# The pressure at which Co4Si3Ge (R3) reaches the wanted lattice parameter c

In this part we want to find the pressure at which the lattice parameter c of Co4Si3Ge (R3) reaches 7.697 Å, within 0.009 Å. To answer this we ran calculations with SevenNet-0 in SevenNet. The calculations could be done at 0, 4, 8 and 16 GPa only.

The first run, at 0 GPa, gives 7.804 Å.

Since pressure usually shortens the lattice parameters and our value was too high, it made sense to try 4 GPa next. That run gave 7.749 Å.

Drawing a straight line through the last two results puts the target near 7.8 GPa, so we ran the closest available setting, 8 GPa, and got 7.700 Å.

This is close enough to 7.697 Å, and we are done after three runs.